What biaxial strain in the (0001) plane brings the mean nearest-neighbour distance of Si5Ge2Sn (P3m1) to 2.4361 Å, within 0.0010 Å? This was settled by calculations with PET-OMat-S, using UPET. Only -1.6, -0.8, 0, +0.8 and +1.6 % are available as settings for these runs.

A first run was made at 0 % and gave 2.4267 Å. Because the result so far was too low and stretching a crystal usually moves its atoms apart, +0.8 % was chosen next. It gave 2.4316 Å. The last two runs, joined by a straight line, reach the target at about +1.53 %. The run at +1.6 %, the nearest available setting, gave 2.4368 Å. The tolerance is met by this value, so the search was concluded.